# Matching an elastic constant C12 specification within crystals of the Cu3Au type

This memo reports a search among 11 crystals of the Cu3Au type for one with an elastic constant C12 of 179 GPa, to within 7 GPa. Candidates are calculated one after another with MACE-MPA-0 using MACE 0.3.16. For each candidate, the mean nearest-neighbour distance is already known from earlier calculations:

```
candidate  mean nearest-neighbour distance (Å)
SrSn3                                     3.45
Rb3Sr                                     4.86
LiGa3                                     2.88
TaPt3                                     2.82
GaFe3                                     2.59
Cs3Sr                                     5.14
CdPt3                                     2.86
Zn3Au                                     2.79
Ag3Ru                                     2.89
TaAg3                                     2.95
ZrNi3                                     2.66
```

Earlier results for crystals of the Cu3Au type show that those with a larger mean nearest-neighbour distance mostly have a lower elastic constant C12. This guides the choice of candidates. First up is TaPt3, at 200 GPa. Too high. Moving to a larger mean nearest-neighbour distance, the next candidate is TaAg3 (2.95 Å), which gives 106 GPa. Too low. Moving to a smaller mean nearest-neighbour distance, the next candidate is CdPt3 (2.86 Å), which gives 146 GPa. Search status: closed without a match. Based on the results so far and the rule guiding the search, the wanted crystal should have a mean nearest-neighbour distance between 2.82 Å and 2.86 Å. None of the untried candidates falls in that range. The closest result was that of TaPt3, at 200 GPa.